Finding the biaxial strain in its plane that gives ZrHf2SnSe8 (single layer) a wanted mean nearest-neighbour distance

At which biaxial strain in its plane does ZrHf2SnSe8 (single layer) have a mean nearest-neighbour distance of 2.664 Å, within 0.001 Å? To find out, we run PBEsol calculations in VASP 6.6.1 at several settings. Calculations are available only at -1, -0.5, 0, +0.5 and +1 %, so the answer has to be chosen from among these settings.

A first calculation at 0 % yields 2.667 Å. We know that stretching a crystal usually moves its atoms apart. With the value so far too high, this tells us to continue with -1 %, and that run yields 2.660 Å.

The linear estimate from the last two runs is about -0.43 %, so the next run is at the nearest available setting, -0.5 %. It gives 2.664 Å. This meets the target of 2.664 Å within the tolerance, which ends the search.